Here the goal is a Young's modulus of 398.4 GPa for YB2 (P6/mmm), to within 2.0 GPa, by adjusting the share of Y replaced by Lu. I did the calculations with PBEsol in VASP. For this I'm restricted to runs at 0, 33.3, 66.7 and 100 %.

First I tried 0 %. That gives 366.9 GPa.

A run at one limit of the range gave a value that is too low. The search can only move inward from there. Next comes 33.3 %, with a result of 381.0 GPa.

A linear estimate from the last two runs gives roughly 74 %, so the next run was at 66.7 %, the closest I can do, with 397.2 GPa.

This is close enough to 398.4 GPa, so no further runs were needed.

Here are all the runs I just described, in the order I made them:

```
share replaced (%)  Young's modulus (GPa)
0                                   366.9
33.3                                381.0
66.7                                397.2
```